**Adjusting biaxial strain in the (10-10) plane to set the minimum direct gap of Ga2AsP (P3m1)**

Target: a minimum direct gap of 1.380 eV (tolerance 0.020 eV) for Ga2AsP (P3m1), adjusted through the biaxial strain in the (10-10) plane. Method: G0W0@PBE, VASP. Atomic positions and cell parameters were taken from earlier relaxations with PBEsol. Calculations are available only at -3, -2, -1 and 0 %.

A first run was made at 0 %. It gives 1.562 eV. A value that is too high at the very end of the range leaves only the settings on one side to be tried, and the search accordingly moved to -1 %, where the result was 1.488 eV. The last two results, connected by a straight line, meet the target at about -2.5 %. At -2 %, the closest available setting, the result is 1.383 eV. The deviation from the target of 1.380 eV is within the tolerance, and the search ends after three runs.